A sequence of runs with PET-OMat-S in UPET is carried out to identify the biaxial strain in the (0001) plane at which the volume per atom of AlIn6Sb7 (R3) equals 34.3 Å³ within 0.1 Å³. The settings considered here are restricted to -3.6, -2.4, -1.2 and 0 %.

Starting at 0 %, the calculation gives 35.5 Å³. It is known that stretching a crystal usually gives it more volume. With the current value too high, the calculation was therefore repeated at -2.4 %, which yielded 34.3 Å³. The target is thus reached within the tolerance, and the search was completed after two runs.